Which of 15 crystals that contain tin has a Young's modulus of 133 GPa, within 8 GPa? The Young's modulus is calculated with SevenNet-l3i5+D3(BJ) in SevenNet, one candidate at a time.

Earlier calculations provide the mean nearest-neighbour distance for every candidate, as listed in the table.

| candidate | structure | mean nearest-neighbour distance (Å) |
|---|---|---|
| Hf2SnSe4S2 | Cm | 2.61 |
| Si2SnO6 | C2 | 1.67 |
| Ba2SnPbO6 | Fm-3m | 2.27 |
| SrSnO2 | P2_1/c | 2.22 |
| ZrSn3S8 | C2/m | 2.57 |
| CeCuSnH | P-3m1 | 2.17 |
| ZnSnSe2 | R3m | 2.55 |
| Sn3N4 | Fd-3m | 2.13 |
| Mg2GeSnO6 | R3 | 1.96 |
| Cu2GeSnO6 | R3 | 1.96 |
| Ge3SnSe4S4 | P1 | 2.31 |
| BaSrTiSnO6 | I-4 | 2.14 |
| Ge3SnBi4O14 | R-3m | 2.03 |
| TiSnPb2O6 | P4mm | 2.07 |
| Sn3SeS5 | P3m1 | 2.60 |

Since earlier results for crystals that contain tin show that those with a larger mean nearest-neighbour distance mostly have a lower Young's modulus, the mean nearest-neighbour distance of each candidate offered a guide to where its Young's modulus would lie.

The first result is that of SrSnO2: 69 GPa. The result is too low. Turning to a smaller mean nearest-neighbour distance, the next candidate is Cu2GeSnO6 (1.96 Å), which gives 131 GPa. The crystal therefore meets the condition, and no further candidates need to be checked.